Selecting from crystals that contain hafnium by formation energy

Among 8 crystals that contain hafnium, the search looks for a formation energy of −0.413 eV/atom, within 0.060 eV/atom. Each candidate is calculated in turn with PBE in VASP 6.6.1.

Earlier calculations give the following volume per atom for the candidates.

```
candidate	structure	volume per atom (Å³)
Zr3Hf2N5	R-3m	11.9
SrHfO3	cubic perovskite	14.2
Hf2TiCrN4	P-3m1	10.9
Hf4NbAlC6	C2	12.0
Hf4CrSi	P4/mcc	18.8
ZrHfSiGe	Pmm2	18.6
Hf9V3WAs	P6_3/mmc	19.7
ZrHf6C7	R-3m	12.6
```

Earlier results show a pattern for crystals that contain hafnium. Those with a larger volume per atom mostly also have a higher formation energy, which guides the next pick.

1. For Zr3Hf2N5, the first candidate, the result is −1.762 eV/atom.
2. Below the target. A larger volume per atom is tried with ZrHfSiGe (18.6 Å³), which gives −0.518 eV/atom.
3. The last two results, on a straight line, call for a volume per atom near 19.2 Å³. Hf4CrSi comes closest with 18.8 Å³ and gives −0.265 eV/atom.

No match found. The expected volume per atom runs from 18.6 Å³ to 18.8 Å³, based on the results so far and the search rule. No untried candidate lies in this interval. The nearest result was that of ZrHfSiGe, at −0.518 eV/atom.